The aim is to locate the strain along [100] under uniaxial stress for which the transverse strain of TaVC2 (I4_1/amd) comes to 0.41 % within 0.04 %, using PET-OMat-S in UPET 0.3.1. Only -2, -1, +1 and +2 % are available as settings for the runs.

The first run, at -1 %, gives 0.20 %. At this point the result is too low. We know that a crystal that is stretched in one direction usually shrinks across it, so the search moves to -2 %, and that run gives 0.43 %.

This is close enough to the target of 0.41 %, and the search ends after two runs. For exactly 0.41 %, the interpolation between runs points to roughly -1.91 %.